The density of CoNiPd2Ge4 (Pm) as a function of biaxial strain in the (001) plane, with a search for a target value

Using PBE in CP2K, I searched for the biaxial strain in the (001) plane that gives CoNiPd2Ge4 (Pm) a density of 8.580 g/cm³, within 0.006 g/cm³. The available settings are -1.5, -1, -0.5 and 0 %, and I have no runs between them.

I start at 0 %, which gives 8.498 g/cm³. The value so far is too low. Since stretching a crystal usually lowers its density, I moved to -0.5 %, which gave 8.539 g/cm³. A linear estimate from the last two runs puts the target near -1.00 %, so I run at -1 %, the closest available setting. It gives 8.579 g/cm³. This is within the tolerance, so I stopped after three runs.

Here is the complete set of runs, in the sequence in which I performed them.

| strain (%) | density (g/cm³) |
|---|---|
| 0 | 8.498 |
| -0.5 | 8.539 |
| -1 | 8.579 |